The aim is to identify which of 14 crystals of space group Imm2 has a minimum optical phonon frequency of 37 cm⁻¹, to within 2 cm⁻¹. The minimum optical phonon frequency is calculated with LDA in CP2K, one candidate at a time. The following table lists the bulk modulus of the candidates, taken from earlier calculations.

| candidate | bulk modulus (GPa) |
|---|---|
| Al2GaSb2As | 60.89 |
| Al2InSb3 | 53.04 |
| Cd2HgTe2S | 50.60 |
| ZnCd2Te3 | 48.20 |
| In3Sb2P | 52.87 |
| AlGa2SbP2 | 75.54 |
| In3AsP2 | 66.92 |
| Si2Ge2PbC | 91.88 |
| AlGa4Sb5 | 56.13 |
| ZnCd4Se2S3 | 63.55 |
| Si2Ge3Sn | 74.68 |
| In3As2P | 63.06 |
| Si5Ge | 93.18 |
| Ga2InSbAs2 | 61.32 |

Earlier results for crystals of space group Imm2 show that those with a higher bulk modulus mostly also have a higher minimum optical phonon frequency. This tendency guides the choice of candidates here.

1. The calculation for Al2InSb3, taken first, gives 50 cm⁻¹.
2. The result is above the target, which points to a crystal with a lower bulk modulus. For ZnCd2Te3, with a bulk modulus of 48.20 GPa, the value obtained is 37 cm⁻¹.

For ZnCd2Te3, the result of 37 cm⁻¹ meets the target of 37 cm⁻¹, so the search concludes after two runs.